**Dependence of the mean nearest-neighbour distance of Al5Ga3Sb4As4 (Cm) on share of Ga replaced by In**

Calculations with PBEsol in the unnamed code are used to locate the share of Ga replaced by In at which the mean nearest-neighbour distance of Al5Ga3Sb4As4 (Cm) equals 2.521 Å to within 0.001 Å. Runs are available only at 0, 33.3, 66.7 and 100 %.

A first calculation at 100 % yields 2.545 Å. A run at one limit of the range gave a value that is too high. The search can only move inward from there. Next comes 66.7 %, with a result of 2.536 Å. A straight line through the last two runs reaches the target at about 11 %. The nearest available setting, 0 %, gives 2.521 Å. This meets the target of 2.521 Å within the allowed deviation. No further runs are needed.